**Pressure required for a given mean nearest-neighbour distance of Ni3PtGe4 (P4/mmm)**

Question: at which pressure does the mean nearest-neighbour distance of Ni3PtGe4 (P4/mmm) reach 2.547 Å, within 0.004 Å? Calculations with PET-OMat-S in UPET 0.3.1 are used to answer it. The available settings are restricted to 0, 5, 10 and 15 GPa.

Run 1 is made at 0 GPa. Result: 2.598 Å.

5 GPa is chosen next because the value so far is too high and pressure usually brings the atoms closer together. It gives 2.570 Å.

Fitting a straight line to the last two results puts the target near 9.1 GPa. The run is made at 10 GPa, the nearest available setting, and gives 2.545 Å.

That lies within the tolerance, so no further run is needed. Total: three runs.